Our target is a mean nearest-neighbour distance of 2.335 Å for AlP (zinc blende), with a tolerance of 0.001 Å. The quantity to vary is the thickness of a film with (110) faces. Calculations are done with PET-OMAD-S+D3(BJ) in UPET. The calculations are limited to the settings 5.8, 9.7, 13.6 and 17.5 Å.

The first run is at 9.7 Å. It gives 2.329 Å. This is too low. One run alone does not tell us which way to go, so we try 5.8 Å. It gives 2.327 Å.

Going that way made things worse. So we go the other way, to 13.6 Å, and obtain 2.332 Å. The direction is correct. The step was too small, so we try 17.5 Å. This gives 2.335 Å. That is close enough to 2.335 Å. No further run is needed.